Calculations with PBEsol, run in Quantum ESPRESSO, are used here to find which of 9 crystals that contain indium has a minimum direct gap of 0.49 eV, within a tolerance of 0.06 eV, testing one candidate at a time.

Previous calculations have established the formation energy of every candidate. These values are collected in the following table.

```
candidate          formation energy (eV/atom)
In2GeSnO7 (Cm)                         −1.642
AlGa2InP4 (P-4m2)                      −0.381
AlIn2N3 (Cm)                           −0.453
AlInBAs3 (Cm)                          −0.070
GaInAsP (Pmm2)                         −0.252
Al3InP4 (P-4m2)                        −0.476
Al4Ga3InN8 (Pm)                        −0.946
In2BAsP2 (Imm2)                        −0.063
Al2In2SbP3 (Cmm2)                      −0.259
```

The choice of candidates is guided by what earlier results show for crystals that contain indium: a higher formation energy usually comes with a smaller minimum direct gap. First in line is In2GeSnO7, with a result of 1.80 eV. The result is above the target. Turning to a crystal with a higher formation energy, we pick Al3InP4 (−0.476 eV/atom) and get 1.46 eV. The last result lies above the target, which calls for a higher formation energy. The candidate AlInBAs3, at −0.070 eV/atom, yields 0.45 eV. The value now falls within the accepted range around the target, so this is the crystal the search was after.